### A survey of crystals of space group Cm for a prescribed shear modulus

The search covers 10 crystals of space group Cm, of which one with a shear modulus of 55.67 GPa, to within 3.00 GPa, is required. Each candidate is calculated individually with PET-OMAD-S in UPET 0.3.1. Earlier calculations provide the mean nearest-neighbour distance for every candidate, as given in the following table.

```
candidate    mean nearest-neighbour distance (Å)
Al3SbAs2                                  2.4921
ScGaInN3                                  2.0266
MgAl4SnN6                                 1.9146
Mg2ZnHgTe4                                2.7153
AlIn3SbAsP2                               2.5100
Ge3C                                      2.1243
LiSiGeN3                                  1.7976
Si6SnC3                                   1.9272
Bi2Sb2Te5Se                               2.9892
Al2PN                                     2.0308
```

Previous results for crystals of space group Cm indicate that the shear modulus is mostly lower where the mean nearest-neighbour distance is larger. This relation informs the selection. The first candidate is AlIn3SbAsP2, for which the shear modulus comes out as 26.13 GPa. This result is too low, so a crystal with a smaller mean nearest-neighbour distance is taken next: Ge3C, with a mean nearest-neighbour distance of 2.1243 Å. It gives 58.64 GPa. This crystal is therefore the one sought, and the search ends.